Calculations with PBEsol in VASP are used to search 11 crystals that contain gallium. The target is a minimum direct gap of 1.8 eV, with a tolerance of 0.1 eV. One candidate is calculated at a time.

The table below gives the formation energy of each candidate, taken from earlier calculations.

```
candidate     structure  formation energy (eV/atom)
ScGaIn2N4          C2/m                     -0.4418
Y2GaTlO6             R3                     -2.4444
KGaSnO4            P6_3                     -1.7218
Y2Sc2GaN5          C2/m                     -1.5210
CaYGaO4            I4mm                     -2.8395
Al3Ga3InAs7          Cm                     -0.3403
AlGa4In2P7         Imm2                     -0.3520
YMgGaO4            I4mm                     -2.5548
GaFeO3              R32                     -1.5173
GaAgTeS      I2_12_12_1                     -0.3366
GaAlN2            P-6m2                     -0.8738
```

Earlier results for crystals that contain gallium show a pattern. Those with a higher formation energy mostly have a smaller minimum direct gap. This guides the choice of candidates.

The search starts with ScGaIn2N4, which gives 1.3 eV. The result lies below the target. We therefore turn to a crystal with a lower formation energy: GaAlN2, at -0.8738 eV/atom. Its value is 1.9 eV. This is the crystal we were looking for.